# Locating a wanted volume per atom among crystals of space group Cmmm that contain tungsten

Among 11 crystals of space group Cmmm that contain tungsten, the aim is to find a crystal with a volume per atom of 12.46 Å³, within 0.40 Å³. The calculations use PBEsol in GPAW 26.7.0 and treat one candidate at a time. The table below gives the known mean atomic mass of each candidate.

| candidate | mean atomic mass (u) |
|---|---|
| W4C3 | 110.20 |
| VW3Si8 | 68.93 |
| VWSe4 | 91.78 |
| WSO | 77.30 |
| MgW | 104.07 |
| TaAl4W | 78.79 |
| TaWMo | 153.58 |
| NbRuW2O8 | 57.47 |
| VW2MoSi8 | 61.60 |
| Ta3WSe8 | 113.20 |
| WGeO4 | 53.41 |

For crystals of space group Cmmm that contain tungsten, earlier results indicate that the mean atomic mass and the volume per atom tend to rise together: a higher mean atomic mass mostly means a larger volume per atom. The choice of candidates follows this.

Ta3WSe8 is calculated first. Its volume per atom is 22.23 Å³. The result lies above the target. The next candidate therefore has a lower mean atomic mass: WGeO4, at 53.41 u, which gives 10.30 Å³. A straight line through the last two results puts the target at a mean atomic mass of about 64.24 u. Of the candidates left, VW2MoSi8 comes nearest (61.60 u), and it gives 13.21 Å³. The last two results, joined by a straight line, point to a mean atomic mass of about 59.49 u. Running NbRuW2O8 (57.47 u), the nearest remaining, gives 10.97 Å³. Taken together, the results so far and the rule that guided the search place the mean atomic mass of the wanted crystal between 57.47 u and 61.60 u. None of the candidates still untried falls within that interval, so the search ends here after four runs. The closest result was that of VW2MoSi8, at 13.21 Å³.